We want the density of Ti2NbN3 (Immm) to come to 6.673 g/cm³, within 0.020 g/cm³, by changing the biaxial strain in the (010) plane. Calculations with PBEsol in VASP 6.6.1 show when it does. Only the settings -3, -2, -1 and 0 % are available for runs.

We start at 0 % and get 6.568 g/cm³.

The value is too low. Since stretching a crystal usually lowers its density, the next setting to try is -2 %, which gives 6.791 g/cm³.

From the last two runs, a linear estimate puts the target at about -0.9 %. At -1 %, the nearest available setting, the result is 6.678 g/cm³.

That is close enough to 6.673 g/cm³, so we stop.